## TiNbN2 (P4/mmm): finding the strain along [100] under uniaxial stress that gives a chosen volume per atom

This section determines the strain along [100] under uniaxial stress at which TiNbN2 (P4/mmm) attains a volume per atom of 10.230 Å³, with a tolerance of 0.006 Å³. All runs use MACE-MPA-0 in MACE. Runs are possible at -2, -1, 0, +1 and +2 % and at no other setting.

A first calculation at -1 % gives 10.254 Å³. The current value is too high. Since stretching a crystal usually gives it more volume, the setting should move accordingly. The next run uses -2 %. Its value is 10.226 Å³. This lies within the tolerance. The search ends here. By interpolation, a value of precisely 10.230 Å³ corresponds to about -1.86 %.